**Finding the biaxial strain in the (010) plane that gives HfTi3Si3Ge (Pm) a desired in-plane stress**

At which biaxial strain in the (010) plane does the in-plane stress of HfTi3Si3Ge (Pm) come to 1.83 GPa, within 0.40 GPa? We settle this by calculations with PET-OMAD-S in UPET. Calculations are available only at the following settings: -1.6, -0.8, +0.8 and +1.6 %.

We begin at -1.6 % and obtain -4.54 GPa.

The value so far is too low. Since more stretching needs more tensile stress, the next setting to try is +0.8 %, which gives 1.90 GPa.

That is close enough to the target of 1.83 GPa, and the search stops.